Here the question is at what number of layers the band gap of LuYCl6 (C2) comes to 4.78 eV within 0.02 eV, and it is answered by PBE+D3(BJ) calculations run in VASP 6.6.1. Runs are restricted to 1, 2, 3 and 4 layers.

Starting at 1 layer, the calculation yields 5.12 eV. Here the opening run sat at a limit of the range and came out too high. The search therefore turns to the remaining side, where 3 layers gives 4.84 eV. The last step went in the right direction but not far enough, so the next run is at 4 layers, which gives 4.78 eV. This lies within the tolerance, so the search ends here.